Calculations with PBEsol in the unnamed plane-wave code are used to determine the biaxial strain in the plane normal to [001] at which the band gap of K3Sb (P6_3/mmc) equals 0.34 eV, within 0.01 eV. Calculations can be carried out at the following settings only: 0, +0.75, +1.5, +2.25 and +3 %.

A first run is made at 0 %, and a value of 0.43 eV is obtained. A result that is too high was obtained at the extreme setting used first. Hence only the settings on the remaining side need be considered. With +1.5 %, the value 0.39 eV is found. From a linear estimate based on the last two results, the target should be reached near +3.38 %. The run is therefore made at +3 %, the closest setting available, and 0.33 eV is obtained. This is within the tolerance, and the search is ended.